Matching a required minimum direct gap within crystals that contain sodium

We search 11 crystals that contain sodium for a minimum direct gap of 4.083 eV within 0.100 eV, running HSE06 in the unnamed code on one candidate after another. For each candidate, the formation energy is known from earlier calculations and appears in the following table.

```
candidate             formation energy (eV/atom)
NaInS2 (I-42d)                             -1.00
NaAlTe2 (I-42d)                            -0.83
Ba2Na4SrCaBi4 (C2/m)                       -0.82
NaCdAgSiS4 (I-4)                           -0.78
NaZn2AlTe4 (I-42m)                         -0.68
Na2GaInS4 (I-4)                            -1.04
NaBF4 (Cmcm)                               -3.10
NaGa2AgTe4 (I-4)                           -0.54
NaNbO3 (P4mm)                              -2.57
Na3P (ReO3 type)                           -0.27
Na3VTe4 (P-43m)                            -0.66
```

Earlier results show a trend within crystals that contain sodium. A higher formation energy mostly comes with a smaller minimum direct gap, which points to the next candidate.

1. The search begins with NaCdAgSiS4. Its minimum direct gap comes out at 2.932 eV.
2. The value undershoots, so we select Na2GaInS4, whose formation energy of -1.04 eV/atom is lower. This gives 3.398 eV.
3. To raise the value, we pick a crystal with a lower formation energy, NaNbO3 at -2.57 eV/atom. It gives 4.071 eV.

That result matches the target within the tolerance, and this crystal is the one the search looks for.